**Finding a crystal with a set formation energy among crystals that contain strontium**

There are 9 candidates, all crystals that contain strontium. The goal is a formation energy of -3.19 eV/atom, with a tolerance of 0.08 eV/atom. Calculations use r2SCAN in the unnamed code, one crystal at a time. Known values of the volume per atom, from earlier calculations, are as follows:

```
candidate       structure  volume per atom (Å³)
SrRuO3             I4/mcm                  12.1
BaSrAsCl           P4/mmm                  33.0
RbSrCO3F            P-6m2                  16.6
SrHfAl2O6             R32                  10.2
SrZrAl2O6          P4/mmm                  10.0
Sr2LiRuO6            I4/m                  11.9
Sr2ZnAsP           Cmc2_1                  26.3
SrRu2As2           I4/mmm                  19.9
Sr3TaIn3Si2O14       P321                  14.4
```

Among crystals that contain strontium, a larger volume per atom mostly goes with a higher formation energy. Earlier results show this. The choice of candidate follows it.

First up: SrRuO3, with a calculated formation energy of -2.05 eV/atom. The result is too high. Next is SrZrAl2O6, with a smaller volume per atom (10.0 Å³). It gives -3.23 eV/atom. This is the crystal sought. The search ends after two runs.